**Finding the biaxial strain in the (001) plane that gives MnFeNi3Pd3 (P-4m2) a chosen volume per atom**

For MnFeNi3Pd3 (P-4m2), the aim is a volume per atom of 12.73 Å³, within 0.03 Å³. The biaxial strain in the (001) plane is varied, and each setting is calculated with PET-OMat-S in UPET 0.3.1. The accessible settings are limited to -4.5, -3, -1.5 and 0 %.

A first run at 0 % gives 13.11 Å³.

So far the value is too high. The relevant fact is that stretching a crystal usually gives it more volume. Accordingly, -3 % is tried next. Its result is 12.74 Å³. With this value the target is reached within the tolerance. The search is complete.